### Adjusting biaxial strain in the (0001) plane in SiC (P6_3mc) until the maximum zone-centre phonon frequency without LO shift matches the target

Target for SiC (P6_3mc): a maximum zone-centre phonon frequency without LO shift of 920 cm⁻¹, within 1 cm⁻¹. I change the biaxial strain in the (0001) plane and calculate each setting with PBE in VASP. I can only run the calculations at 0, +0.5, +1 and +1.5 %.

Starting at +1 %, I get 910 cm⁻¹. That falls short of the target. I needed a second point to see the direction and took +1.5 %: 905 cm⁻¹. The linear estimate from the last two runs is about 0.00 %. I used 0 %, the closest setting, and got 919 cm⁻¹. 0 % gives 919 cm⁻¹ and meets the target of 920 cm⁻¹. Total: three runs.